A Young's modulus of 107.65 GPa, within 5.00 GPa, was sought among 9 crystals that contain aluminium by calculating one candidate at a time with PET-OMat-S in UPET.

Values of the formation energy, obtained in earlier calculations, are available for all candidates and are listed below.

```
candidate,structure,formation energy (eV/atom)
Zn2CrAl3S8,R-3m,-0.964
Al2Cu2SeS3,C2,-0.767
Al6Ni2CuPt,P3m1,-0.610
ZrHfAlN3,P3m1,-1.524
TiAlCoMo,Pmmm,-0.266
Al4GaBAs6,Cm,-0.283
Al3Cu,Cu3Au type,-0.027
AlIn3BiAs3,Amm2,-0.141
ScAlGa2N4,P-4m2,-0.985
```

In the search, use was made of the tendency, seen in earlier results for crystals that contain aluminium, of a higher formation energy to go mostly with a lower Young's modulus. First, Al2Cu2SeS3 was calculated, yielding a Young's modulus of 88.05 GPa. As the value fell short of the target, Zn2CrAl3S8, whose formation energy is lower at -0.964 eV/atom, was calculated next and gave 107.78 GPa. The search ended with Zn2CrAl3S8, whose value of 107.78 GPa meets the target of 107.65 GPa.